Searching crystals that contain silicon for a set formation energy

Which of 16 crystals that contain silicon had a formation energy of −2.3735 eV/atom, within 0.1000 eV/atom? We calculated one candidate after another with PBEsol in VASP. Each candidate's mean nearest-neighbour distance, taken from earlier calculations, is given in the table.

```
candidate           mean nearest-neighbour distance (Å)
Hf3SiGe2N8 (Pm)                                    1.87
CoPd5Si2Ge (Amm2)                                  2.38
VCr5Si2 (P-4m2)                                    2.30
La2CdSiO6 (R-3)                                    1.96
SiGeP2O (Cc)                                       1.93
Al2Si2O7 (Fd-3m)                                   1.81
HfTiV2Si4 (Pm)                                     2.46
Si5PbN8 (I-4)                                      1.76
SiGe8Sn (Cm)                                       2.45
ZrSi4Ge2SnO16 (Cm)                                 1.84
Si5Sn (Imm2)                                       2.38
AlPd2Si2 (P-3m1)                                   2.44
SiGe2SnO8 (Pm)                                     1.87
HfTiSi2O8 (I-4)                                    1.73
ZrTi3Si8 (Cm)                                      2.50
Si2Sn5C (P3m1)                                     2.48
```

For crystals that contain silicon, a larger mean nearest-neighbour distance had mostly come with a higher formation energy in earlier results, so the search followed that trend. For the first candidate, SiGe8Sn, the formation energy came out as 0.0258 eV/atom. The value exceeded the target, so we moved to a smaller mean nearest-neighbour distance and took Al2Si2O7 (1.81 Å), which gave −2.7522 eV/atom. The result was below the target, so Hf3SiGe2N8 came next, at a larger mean nearest-neighbour distance of 1.87 Å. It gave −0.9956 eV/atom. Following a straight line through the last two points to a mean nearest-neighbour distance of about 1.82 Å, we chose ZrSi4Ge2SnO16 (1.84 Å). The result was −2.4023 eV/atom. This was the crystal being looked for, and the search ended there.